In this protocol the ionisation energy of 12 films that contain aluminium is calculated one crystal after the other with HSE06@PBE in GPAW until one of them reaches 7.52 eV within 0.09 eV. The crystal structures were taken from an earlier relaxation with PBEsol. For each candidate, the band gap is already known from previous calculations, as the table shows.

| candidate | crystal structure | film | band gap (eV) |
|---|---|---|---|
| AlPO4(100) | I-4 | 10.1 Å | 5.763 |
| AlIn3P4(11-20) | P3m1 | 6.1 Å | 1.873 |
| AlGaIn3P5(010) | Cm | 6.0 Å | 1.168 |
| AlGa3As2P2(010) | Cm | 9.8 Å | 1.477 |
| Al5As2P3(100) | Imm2 | 3.9 Å | 2.864 |
| AlIn2SbP2(100) | Imm2 | 8.4 Å | 1.589 |
| YAlO3(100) | Pnma | 8.0 Å | 5.157 |
| GaAlAs2(11-20) | P3m1 | 6.0 Å | 1.456 |
| AlGa4N5(100) | I-4 | 14.1 Å | 0.774 |
| Al4GaP5(100) | I-4 | 8.6 Å | 1.286 |
| Al2GaInN4(010) | Cm | 8.1 Å | 2.617 |
| AlGa2SbAs2(100) | Pmn2_1 | 8.2 Å | 1.481 |

For films that contain aluminium, earlier results indicate that a larger band gap mostly comes with a higher ionisation energy, so the next candidate is picked accordingly.

The calculation for AlGa2SbAs2(100), the first candidate, yields 5.26 eV. Since the result lies below the target, we turn to a crystal with a larger band gap, namely AlPO4(100) at 5.763 eV. It gives 9.74 eV. This is too high, so the next candidate should have a smaller band gap. We choose Al5As2P3(100), whose band gap is 2.864 eV, and obtain 6.35 eV. This is too low, so the next candidate should have a larger band gap. We choose YAlO3(100), whose band gap is 5.157 eV, and obtain 7.55 eV. The search thus ends with YAlO3(100), whose value of 7.55 eV meets the target within the tolerance. It took four runs.